Here's the question. At what biaxial strain in the (001) plane does the density of MgZnHgTe3 (Imm2) reach 5.928 g/cm³, within 0.009 g/cm³? We answer it with PBEsol calculations in GPAW. The choices are -2, -1, 0, +1 and +2 %. Those are the only settings we can run.

The first run is at +1 %, and it gives 5.821 g/cm³. So far the value is too low. We know that stretching a crystal usually lowers its density. So the next setting is 0 %. It gives 5.860 g/cm³. A linear estimate from the last two runs says about −1.7 %. Closest available is −2 %. It gives 5.950 g/cm³. Between −2 % and 0 % the value crosses the target. So −1 % is next. It comes out at 5.903 g/cm³. Between −2 % and −1 % there is nothing else to try. The target 5.928 g/cm³ lies between them, yet both results miss the tolerance. We report −2 %, with 5.950 g/cm³, as the closest. A straight line between the two suggests −1.5 %.